The aim is to find, among 10 crystals that contain oxygen, a crystal whose band gap is 1.038 eV within 0.100 eV. Each candidate is calculated in turn with LDA in CP2K.

Earlier calculations provide the formation energy for every candidate. The following table collects these values.

| candidate | structure | formation energy (eV/atom) |
|---|---|---|
| SiGePb2O6 | Cm | -1.71 |
| ZnAlInO4 | Imma | -2.28 |
| LaYH6O6 | P-6 | -2.25 |
| Ag2BiPO6 | R3 | -1.05 |
| TiO2 | fluorite | -3.19 |
| MgZnO2 | Pmc2_1 | -2.19 |
| GaCuO2 | P6_3/mmc | -1.54 |
| NaTlO2 | R-3m | -1.28 |
| CdAgPO4 | Cmcm | -1.68 |
| In2SiGeO7 | Cm | -2.20 |

Earlier results for crystals that contain oxygen show that those with a higher formation energy mostly have a smaller band gap. This guides the choice among the candidates. The search starts with Ag2BiPO6, which gives 0.000 eV. The result is below the target. A lower formation energy is chosen next: GaCuO2, with -1.54 eV/atom, which gives 0.947 eV. The result agrees with the target of 1.038 eV within the tolerance. This crystal is the one looked for.